The goal is a crystal with a density of 9.326 g/cm³, within 0.100 g/cm³. The candidates are 10 crystals of space group Pm. We compute them one after another with PBE+D3(BJ) in the unnamed plane-wave code.

The mean atomic mass is already known for every candidate, as listed below.

\begin{tabular}{lr}
\hline
candidate & mean atomic mass (u) \\
\hline
As4Se2S2BrCl3 & 59 \\
NbMo3S8 & 53 \\
Hf3WSe3S5 & 93 \\
NbWS4 & 67 \\
Ti4TeSeS6 & 49 \\
Ge4TeSeS6 & 57 \\
NbW3Te8 & 139 \\
NbMo3Te8 & 117 \\
Hf2ReWSe3S5 & 94 \\
NbMo3Se8 & 84 \\
\hline
\end{tabular}

Among crystals of space group Pm, those with a higher mean atomic mass mostly have a higher density, according to earlier results. The search uses this trend.

The first candidate is NbWS4. Its density comes out as 6.296 g/cm³.

Since the value is below the target, we try NbMo3Te8, with a higher mean atomic mass of 117 u. This gives 7.953 g/cm³.

The value lies below the target, so we move to a higher mean atomic mass. NbW3Te8 has 139 u and gives 9.365 g/cm³.

The target, 9.326 g/cm³, is thus met by this crystal. In total the search took three runs.